Looking among 13 films that contain zinc for a surface energy of 1.25 J/m² within 0.02 J/m². Surface energy is calculated for one candidate at a time, with PET-OMat-S+D3(BJ) in UPET 0.3.1.

The table gives the mean nearest-neighbour distance of each candidate, taken from earlier calculations.

| candidate | crystal structure | film | mean nearest-neighbour distance (Å) |
|---|---|---|---|
| La2ZnP2Te(11-20) | P-6m2 | 9.2 Å | 2.564 |
| Mg2Zn3SnSe3S3(10-10) | P31m | 12.1 Å | 2.417 |
| ZnCdSe2(010) | Pmc2_1 | 14.4 Å | 2.503 |
| Zn2CdSeS2(11-20) | P3m1 | 7.9 Å | 2.357 |
| HgZnTe2(11-20) | R3m | 6.7 Å | 2.666 |
| ZnCd3Te2Se2(11-20) | P3m1 | 8.9 Å | 2.618 |
| Zn2SeS(11-20) | R3m | 7.9 Å | 2.321 |
| ZnCd2Hg3Te3S3(010) | Cm | 13.0 Å | 2.525 |
| MgZnCd3Te5(11-20) | R3m | 9.0 Å | 2.730 |
| ZnHg4Te5(11-20) | R3m | 4.5 Å | 2.721 |
| ZnHg2TeS2(100) | Imm2 | 8.6 Å | 2.422 |
| ZnTe(11-20) | wurtzite | 10.7 Å | 2.610 |
| SrZnO2(001) | Pnma | 16.9 Å | 2.094 |

Earlier results for films that contain zinc show that those with a larger mean nearest-neighbour distance mostly have a lower surface energy. This guides the choice.

ZnCd3Te2Se2(11-20) first: 0.29 J/m². That is too low, so the next candidate has a smaller mean nearest-neighbour distance: SrZnO2(001), with 2.094 Å. It gives 1.25 J/m². That meets the target. The search ends with this crystal after two runs.